### TaSe2 (P6_3/mmc): choice of share of Ta replaced by Nb for a target density

Question: which share of Ta replaced by Nb brings the density of TaSe2 (P6_3/mmc) to 7.9 g/cm³, within 0.1 g/cm³? Method: rev-vdW-DF2 in VASP. The settings that can be computed are 0, 25, 75 and 100 %.

The first run, at 0 %, gives 8.4 g/cm³.

The search began at the end of the range. That first value was too high. So the remaining settings all lie on one side. Next comes 25 %, which gives 7.9 g/cm³.

That is within the allowed distance from 7.9 g/cm³. The search is complete.